For In2AsP (R3m), we search for the strain along [0001] under uniaxial stress that gives a transverse strain of −0.251 % within 0.030 %. The runs use GFN1-xTB in tblite. Calculations are available only at -1, -0.5, +0.5 and +1 %.

The search begins at +0.5 %, with a result of −0.155 %.

Because a crystal that is stretched in one direction usually shrinks across it, a result that is too high points to +1 %. That setting gives −0.305 %. No setting meets the tolerance. The target of −0.251 % lies between the results for +0.5 % and +1 %, two neighbouring settings. The closer one is +1 %, with −0.305 %. A straight line between the two results reaches the target near +0.82 %.